For AlP (zinc blende), the pressure giving a volume per atom of 20.70 Å³ within 0.06 Å³ is located by calculations with GFN1-xTB in tblite. Calculations are available only at the following settings: 0, 1.5, 3 and 4.5 GPa.

The search starts at 0 GPa, with a result of 21.50 Å³. It is known that pressure lowers the volume per atom. As the value was too high, the search moved to 3 GPa, and the result was 20.67 Å³. The deviation from the target is within the tolerance. The search therefore ends.